Which biaxial strain in the (0001) plane gives Hf2CN (R-3m) an in-plane stress of 4.073 GPa, within 0.500 GPa? We find out by calculation with PBEsol in VASP. Only the settings -1, -0.5, +0.5 and +1 % are open to us.

The starting point is +0.5 %. There the value is 2.857 GPa. So far the value is too low. We know that more stretching needs more tensile stress. The search therefore moves to +1 %. The result is 5.557 GPa. The target, 4.073 GPa, falls between the results for +0.5 % and +1 %. These two settings are neighbours. Neither run comes within the tolerance. +0.5 % is closest, with 2.857 GPa. Linear interpolation puts the target at about +0.73 %.